TaNbN2 (C2): determination of the strain along [100] under uniaxial stress required for a specified volume per atom

We require the strain along [100] under uniaxial stress that brings the volume per atom of TaNbN2 (C2) to 10.69 Å³ (tolerance 0.01 Å³). Runs were made with GPAW 26.7.0 at the PBE level. Only the settings -3.6, -2.4, -1.2 and 0 % are available for calculation.

The first run, at 0 %, gives 10.91 Å³. With the current result too high, the search moves to -2.4 %, because stretching a crystal usually gives it more volume. The new value is 10.76 Å³. A straight line through the last two runs suggests -3.5 %. The nearest setting that can be used is -3.6 %, giving 10.69 Å³. This is within tolerance of the target, so the search ends after three runs.